This entry records the search for the biaxial strain in the (100) plane at which the volume per atom of Ti2AlCo2Ir (Amm2) reaches 13.35 Å³, within 0.02 Å³. Each run is a vdW-DF-cx calculation performed in SIESTA 5.4.2. Calculations are available only at the following settings: -0.75, 0, +0.75 and +1.5 %.

At 0 %, the initial calculation yields 13.30 Å³. So far the result is too low. It is known that stretching a crystal usually gives it more volume. The search therefore moves to +1.5 %, which yields 13.46 Å³. Linear estimation from the two latest results suggests a setting of about +0.47 %. The nearest one available, +0.75 %, returns 13.38 Å³. The search ends without a setting that satisfies the tolerance. The results for 0 % and +0.75 %, which are adjacent among the available settings, bracket the target of 13.35 Å³, yet both fall outside the tolerance. The nearest result is 13.38 Å³, at +0.75 %. A straight line between the two points meets the target at approximately +0.47 %.